We seek the share of Mg replaced by Cd at which the density of MgZnO2 (R3m) equals 4.3 g/cm³ to within 0.1 g/cm³. The calculations use PBEsol as implemented in GPAW. Runs are limited to 0, 33.3, 66.7 and 100 %, and no intermediate settings are available.

Starting at 100 %, we obtain 6.3 g/cm³. At the extreme setting used first, the value was too high. Settings on one side are therefore the only ones left, and 33.3 % was tried next. It gave 5.0 g/cm³. Since the last step moved toward the target but fell short, the next setting is 0 %, further along. The result is 4.3 g/cm³. With this, the target of 4.3 g/cm³ is met within the tolerance, and the search stops here.